## Searching crystals that contain zinc for a target formation energy

Which of 11 crystals that contain zinc has a formation energy of −1.189 eV/atom, within 0.080 eV/atom? The formation energy is calculated for one candidate at a time with PBEsol in SIESTA. The table lists the mean nearest-neighbour distance of each candidate, taken from earlier calculations.

```
candidate,structure,mean nearest-neighbour distance (Å)
CaZn2SbP,Pmmm,2.58
MgZn3Cd2O6,P1,1.99
LiZn,Fd-3m,2.58
MnZn3,Cmmm,2.63
ZnCuO2,P4/mmm,2.10
ZnAl2GeO6,I4/m,1.88
ZnCdF4,Cmmm,2.07
MgZnGa4O8,F-43m,1.99
MnZnW,Ama2,2.38
Mg2ZnCd2Hg3Te8,Cm,2.76
MnZn2Au,P4/mmm,2.63
```

The choice follows a trend from earlier results for crystals that contain zinc: where the mean nearest-neighbour distance is larger, the formation energy is mostly higher as well. MgZn3Cd2O6 is calculated first and gives −1.658 eV/atom. The value is too low. Moving to a larger mean nearest-neighbour distance, we take ZnCuO2, whose mean nearest-neighbour distance is 2.10 Å, and obtain −1.137 eV/atom. That matches the target of −1.189 eV/atom, and the search among the crystals stops here.